We want to find, among 10 crystals of the NiAs type, a crystal with a Fermi velocity of 8.712 ×10⁵ m/s, allowing 0.200 ×10⁵ m/s either way. The Fermi velocity is calculated one candidate after another with r2SCAN in GPAW. The crystal structures used here had been relaxed beforehand with another method, PBEsol. We begin with the mean atomic mass, already known for each candidate and collected in the table.

```
candidate,mean atomic mass (u)
PtBi,202.03
ZnTe,96.49
CuSn,91.13
GaP,50.35
ScTe,86.28
PdBi,157.70
InBi,161.90
MnAs,64.93
TiSe,63.42
NiSb,90.23
```

Among crystals of the NiAs type, earlier results show that a higher mean atomic mass mostly goes with a higher Fermi velocity. This trend helps us decide which candidate to try next.

The first candidate is ScTe, and its Fermi velocity comes out as 3.793 ×10⁵ m/s. Since the result is too low, we choose InBi, whose mean atomic mass of 161.90 u is higher. The calculation gives 8.626 ×10⁵ m/s. This is the crystal we were looking for, and it took two runs to find it.